**Screening crystals that contain hafnium for a target mean nearest-neighbour distance**

This search looks for a crystal with a mean nearest-neighbour distance of 2.291 Å, within 0.020 Å, among 11 crystals that contain hafnium. Each candidate in turn gets an LDA calculation in SIESTA 5.4.2.

The following table gives the mean atomic mass of the candidates, known before the search.

| candidate | mean atomic mass (u) |
|---|---|
| HfTi2O6 (I4/mmm) | 41 |
| Hf2BrN2Cl (R3m) | 83 |
| HfTi3O8 (C2/m) | 38 |
| HfSn3O8 (P2/m) | 55 |
| BaHf2SnO6 (P4/mmm) | 71 |
| HfS3 (P2_1/m) | 69 |
| ZrHfC2 (P4/mmm) | 73 |
| HfTeSe (R3m) | 128 |
| Hf4TaC2N3 (R-3m) | 96 |
| HfTi3Si3Ge (Pm) | 60 |
| HfWO4 (P2_1) | 71 |

For crystals that contain hafnium, earlier results indicate that the mean atomic mass and the mean nearest-neighbour distance mostly rise together. The search therefore picks candidates by their mean atomic mass.

We start with HfTi3O8, which gives 1.944 Å.

This is too low, so the next candidate has a higher mean atomic mass: BaHf2SnO6, at 71 u. It gives 2.210 Å.

The last two results suggest, by a linear estimate, a mean atomic mass of about 81 u, so the next candidate is Hf2BrN2Cl (83 u). Its result is 2.314 Å.

We next calculate ZrHfC2, whose mean atomic mass of 73 u lies nearest to the estimate of about 80 u from a straight line through the last two results. It gives 2.304 Å.

This crystal is the one the search looks for, so the search ends here.